Which of 10 crystals of two elements has a density of 6.633 g/cm³, within 0.100 g/cm³? I calculated the density for one candidate at a time, using PBEsol in CP2K 2026.2. The mean atomic mass of each candidate is already known and is listed below.

```json
[
  {"candidate": "MgAg2 (cubic Laves)", "mean atomic mass (u)": 80.0},
  {"candidate": "CoSn (P6/mmm)", "mean atomic mass (u)": 88.8},
  {"candidate": "FePd (P4/mmm)", "mean atomic mass (u)": 81.1},
  {"candidate": "SiPb (I-4m2)", "mean atomic mass (u)": 117.6},
  {"candidate": "NbP (rock salt)", "mean atomic mass (u)": 61.9},
  {"candidate": "NbMo2 (CdI2 type)", "mean atomic mass (u)": 94.9},
  {"candidate": "TaAl3 (Cmmm)", "mean atomic mass (u)": 65.5},
  {"candidate": "Sn3Pb (Cu3Au type)", "mean atomic mass (u)": 140.8},
  {"candidate": "TiGe (I-4m2)", "mean atomic mass (u)": 60.2},
  {"candidate": "In3Cd (P6_3/mmc)", "mean atomic mass (u)": 114.2}
]
```

Earlier results for crystals of two elements show that those with a higher mean atomic mass mostly have a higher density. I used this to choose the candidates.

The search begins with CoSn, whose density is 8.659 g/cm³.

Since the value is too high, the next choice is NbP, whose mean atomic mass is lower at 61.9 u. The result is 6.424 g/cm³.

The last two results give a linear estimate of about 64.4 u for the mean atomic mass. Among the remaining candidates, TaAl3 is nearest at 65.5 u. It gives 6.671 g/cm³.

That meets the target of 6.633 g/cm³, and the search stops after three runs.